## Density of KInTe2 (I4/mcm) as a function of share of K replaced by Na

Using r2SCAN in VASP, runs at several settings of the share of K replaced by Na are made until the density of KInTe2 (I4/mcm) lies within 0.020 g/cm³ of 5.035 g/cm³. Calculations are available only at 0, 25, 50, 75 and 100 %.

We start at 100 %, which gives 5.140 g/cm³.

Settings on only one side remain after the first run, at an extreme setting, returned a value that is too high. Running 50 % next gives 4.957 g/cm³.

A straight line through the two latest runs meets the target at roughly 71 %. The next run is therefore at 75 %, the nearest available setting, giving 5.048 g/cm³.

With this result inside the tolerance, the search is complete after three runs.

All runs from this section are summarized below in chronological order.

| share replaced (%) | density (g/cm³) |
|---|---|
| 100 | 5.140 |
| 50 | 4.957 |
| 75 | 5.048 |